Search over strain along [1-100] under uniaxial stress for a chosen density of Al2Ga5As5P2 (R3m)

Target: a density of 4.538 g/cm³ for Al2Ga5As5P2 (R3m), within 0.005 g/cm³. Calculations with PET-MAD-S 1.6+D3(BJ) in UPET search over strain along [1-100] under uniaxial stress. Only the settings -1.5, 0, +1.5 and +3 % are available for runs.

The first run, at -1.5 %, gives 4.613 g/cm³. The current value is too high. As stretching a crystal usually lowers its density, the search steps to +1.5 % and obtains 4.540 g/cm³. That is close enough to 4.538 g/cm³, within tolerance, so no further run is made.